In this exercise, we search 11 films with (11-20) faces for one with an electron affinity of 3.049 eV, to within 0.100 eV. Each candidate is calculated separately with PBEsol in VASP.

From earlier calculations we already know the band gap of every candidate. Here they are:

```
candidate,crystal structure,film,band gap (eV)
InAgGe2O6(11-20),R-3,7.8 Å,0.989
B2PN(11-20),R3m,5.8 Å,1.087
BaCaF4(11-20),R-3m,8.3 Å,5.641
Ga4CdSb4S(11-20),R3m,6.4 Å,0.269
In2AsP(11-20),P3m1,8.4 Å,1.286
Na3LiS4(11-20),P-6m2,10.8 Å,1.102
ScGaO3(11-20),R3c,10.3 Å,3.158
Ge(11-20),P6_3/mmc,"6.0 Å, H-capped",1.881
CdSiTeC(11-20),R3m,7.8 Å,0.742
ScAl2B3N6(11-20),–,"9 Å, Sc at the surface",2.117
GeSb2Se4(11-20),R-3m,3.8 Å,1.173
```

Among films with (11-20) faces, earlier results show the electron affinity mostly falling as the band gap rises: a larger band gap usually means a smaller electron affinity. This guides the search.

The first candidate is B2PN(11-20), and its electron affinity comes out as 4.269 eV.

The result is above the target. We therefore pick a crystal with a larger band gap, ScAl2B3N6(11-20) (2.117 eV), and get 1.290 eV.

Drawing a straight line through the last two points, we expect the target at a band gap of about 1.509 eV. We pick In2AsP(11-20), whose band gap of 1.286 eV is nearest, and get 3.963 eV.

The last two results, joined by a straight line, point to a band gap of about 1.570 eV. Among those left, Ge(11-20) is closest at 1.881 eV. It gives 3.071 eV.

This is within the tolerance, so this crystal is the one we were looking for.